For HfSnSe4 (single layer), the lattice parameter a should reach 3.6986 Å, give or take 0.0008 Å. The setting varied is the share of Hf replaced by Zr, and each run uses PBEsol in VASP 6.6.1. Runs are available only at the following settings: 0, 25, 50, 75 and 100 %.

The search starts at 50 %, which gives 3.7061 Å. The value is above the target, and a single run cannot tell the direction. A second run at 75 % gives 3.7098 Å. Wrong direction. Switching to the other side, the run at 25 % gives 3.7024 Å.

That moved in the right direction, though not far enough. The next run, at 0 %, gives 3.6984 Å. The result lies within the tolerance, and the search is finished. To hit 3.6986 Å exactly, interpolation between the runs gives a setting of about 1.2 %.

Here is the full list of runs, kept in the order in which they were made.

| share replaced (%) | a (Å) |
|---|---|
| 50 | 3.7061 |
| 75 | 3.7098 |
| 25 | 3.7024 |
| 0 | 3.6984 |